**K3Sb (P6_3/mmc): the thickness of a film with (0001) faces that gives a chosen electron affinity**

At which thickness of a film with (0001) faces does the electron affinity of K3Sb (P6_3/mmc) reach 1.659 eV, within 0.004 eV? Calculations with HSE06@PBE in GPAW 26.7.0 answer this. Relaxation of the crystal structures had been done with PBEsol before the present calculations. Calculations can be done at 5.3, 10.7, 16 and 21.4 Å and at no other setting.

A first calculation at 21.4 Å yields 1.740 eV. A value that is too high at the outermost setting leaves a single direction open. The search therefore continues with 10.7 Å and obtains 1.692 eV. The last change went the right way without reaching the target. Continuing to 5.3 Å gives 1.656 eV. With this value the target of 1.659 eV is met, and no further run is needed.